A crystal with a chosen change in volume per atom among point defects in crystals that contain molybdenum

The task is to find, among 12 point defects in crystals that contain molybdenum, a crystal whose change in volume per atom is −1.195 % within 0.100 %. Calculations with PET-OMat-S+D3(BJ) in UPET treat one candidate after another. Earlier calculations give the distance to the site's neighbours of each candidate:

```
candidate	crystal structure	defect	mean distance to neighbours (Å)
W2Mo3Se7S3	Cm	P-doped, cell of 30 atoms	2.44
WMo3TeS7	P3m1	V-doped, cell of 36 atoms	2.50
W2Mo2Se7S	Cm	I-doped, cell of 24 atoms	2.72
CsMo3S3	P6_3/m	Ru-doped, cell of 28 atoms	2.60
MoTeS	Cm	V-doped, cell of 27 atoms	2.61
MoSeS	Pm	Sb-doped, cell of 24 atoms	2.75
MoSnS4	P-6m2	25% Cl	2.81
W2Mo2Se3S5	P3m1	As-doped, cell of 36 atoms	2.56
Mo2Se3S	P3m1	Fe-doped, cell of 24 atoms	2.44
W3MoSe5S3	P3m1	Cl-doped, cell of 36 atoms	2.46
WMoTe2S2	P-6m2	Al-doped, cell of 24 atoms	2.44
Mo2TeSe2S	P3m1	I-doped, +1.5% biaxial strain in the (0001) plane, cell of 24 atoms	2.74
```

For point defects in crystals that contain molybdenum, previous calculations show a trend: the distance to the site's neighbours and the change in volume per atom mostly rise together. A larger distance to the site's neighbours therefore suggests a larger change in volume per atom.

1. First comes I-doped Mo2TeSe2S, whose change in volume per atom is 0.222 %.
2. To lower the result, we choose As-doped W2Mo2Se3S5, whose distance to the site's neighbours of 2.56 Å is smaller. The calculation gives −0.283 %.
3. The last value is too high. A smaller distance to the site's neighbours points to Fe-doped Mo2Se3S, at 2.44 Å, which gives −1.184 %.

The search stops here, since this crystal meets the requirement. It took three runs.